This search looks among 14 crystals that contain bismuth for a mean nearest-neighbour distance of 2.27 Å within 0.04 Å. Candidates are taken one by one, and each is calculated with PBE in VASP 6.6.1. The mean atomic mass of each candidate is already known and is listed below.

```
candidate     structure  mean atomic mass (u)
AlBiO3           I4/mcm                    57
YAlBi2O6         P4/mmm                    63
NaBiTe2            P3m1                   122
NaTl2Bi         Heusler                   160
BaBiO3             C2/m                    79
Sr2Pd4BiAs2P       P4mm                    99
AlGaBiP              Pm                    84
Ti4Al2BiSb         Pmm2                    72
Ca2CuBiO4        P4/mmm                    52
In2Ni3Bi2          C2/m                   118
MnBiO3              R3m                    62
Au2BiAsO8            C2                    67
Ba2TaBiO6          I4/m                    76
Mg3Cu3Bi4         P-43m                   110
```

Earlier results for crystals that contain bismuth show that those with a higher mean atomic mass mostly have a larger mean nearest-neighbour distance, and we use this to guide the choice.

1. First, NaTl2Bi is calculated, with a result of 3.43 Å.
2. This is too high, so we move to a crystal with a lower mean atomic mass: BaBiO3, with 79 u. It gives 2.29 Å.

This matches the target of 2.27 Å within the tolerance, so this crystal is the one we were looking for, found after two runs.